With PBEsol in VASP, 12 crystals that contain thallium are calculated one at a time until an elastic constant C11 within 4 GPa of 129 GPa is found. The volume per atom of each candidate is known from earlier calculations and is listed below.

```json
[
  {"candidate": "Tl2MoO6 (P-31m)", "volume per atom (Å³)": 12.77},
  {"candidate": "MgTlBi (P4/nmm)", "volume per atom (Å³)": 29.54},
  {"candidate": "ScTlTe2 (P4/mmm)", "volume per atom (Å³)": 26.35},
  {"candidate": "TlCuSe2 (I-42d)", "volume per atom (Å³)": 25.17},
  {"candidate": "Na4TlBrCl4 (R-3m)", "volume per atom (Å³)": 24.57},
  {"candidate": "AlTlAsP (P3m1)", "volume per atom (Å³)": 24.88},
  {"candidate": "SrTl (CsCl type)", "volume per atom (Å³)": 32.58},
  {"candidate": "LiTl (Fd-3m)", "volume per atom (Å³)": 21.35},
  {"candidate": "Tl2CuAgTe4 (I-4)", "volume per atom (Å³)": 32.33},
  {"candidate": "ZnTlF3 (cubic perovskite)", "volume per atom (Å³)": 13.96},
  {"candidate": "Tl3IBr2 (P-6m2)", "volume per atom (Å³)": 36.85},
  {"candidate": "Na2TlAgO2 (I4mm)", "volume per atom (Å³)": 17.30}
]
```

The choice is guided by earlier results for crystals that contain thallium: in most of them, a larger volume per atom is accompanied by a lower elastic constant C11.

1. The first candidate is TlCuSe2, and its elastic constant C11 comes out at 70 GPa.
2. Below target. Next: Na2TlAgO2, smaller volume per atom (17.30 Å³). Result: 81 GPa.
3. This is too low, so a crystal with a smaller volume per atom is taken next: Tl2MoO6, with 12.77 Å³. It gives 256 GPa.
4. Joining the two latest results by a straight line places the target near a volume per atom of 16.06 Å³. ZnTlF3, with 13.96 Å³, is the nearest remaining candidate and yields 128 GPa.

This is the crystal that was sought, and the search ends.